## Which uniaxial strain along z gives TiO2 (anatase) the wanted pressure

This entry records a search over uniaxial strain along z for TiO2 (anatase). The target is a pressure of −1.5 GPa, within 0.2 GPa, and each run is a PBEsol calculation in the unnamed code. The available runs cover +0.6, +1.2, +1.8, +2.4 and +3 % and nothing in between.

I start at +1.2 % and get −1.9 GPa. With the value too low, I used what is known from physics: stretching a crystal lowers the pressure in it. That pointed me to +0.6 %, and the run gave −1.0 GPa. This search has no successful setting. Between the neighbouring settings +0.6 % and +1.2 % the result passes the target of −1.5 GPa, but neither run lands within the tolerance. I record +1.2 %, at −1.9 GPa, as the closest. A straight line between the two results crosses the target at about +0.93 %.